### Screening minimum direct gaps of crystals that contain arsenic

This entry looks for a minimum direct gap of 1.715 eV, to within 0.060 eV, among 15 crystals that contain arsenic, calculating one candidate at a time with r2SCAN+D3(BJ) in VASP 6.6.1. Structures were relaxed beforehand with r2SCAN.

Already available for every candidate is the mean atomic mass, listed here.

| candidate | mean atomic mass (u) |
|---|---|
| NaAsBrN (R3m) | 48 |
| GaInAsP (Cm) | 73 |
| GaIn2SbAs2 (Imm2) | 95 |
| MgGeAsP (I2_12_12_1) | 51 |
| NaAsNF (R3m) | 33 |
| AlGaIn4As6 (Cm) | 84 |
| Al4Ga2AsP5 (Cm) | 40 |
| Ga6SbAs2P3 (Cm) | 65 |
| Ga5As4P (R3m) | 68 |
| AlGaSbAs (R3m) | 73 |
| MgSnAsP (I2_12_12_1) | 62 |
| Al5SbAs3P (Cm) | 51 |
| Al5In2As6P (Cm) | 60 |
| LuCdCuAs2 (P3m1) | 100 |
| Al2Ga2InAs5 (Cm) | 68 |

Among crystals that contain arsenic, a higher mean atomic mass has mostly gone with a smaller minimum direct gap in earlier results, so the choice is made with that in mind.

Al2Ga2InAs5 is calculated first and gives 1.277 eV. Below target, so the next pick is MgGeAsP, whose mean atomic mass, 51 u, is lower. Result: 1.636 eV. The two most recent results, joined by a straight line, point to a mean atomic mass of roughly 47 u. NaAsBrN, with 48 u, is the nearest remaining candidate, and its calculation gave 1.737 eV. This is the crystal we were looking for, so the search stops here.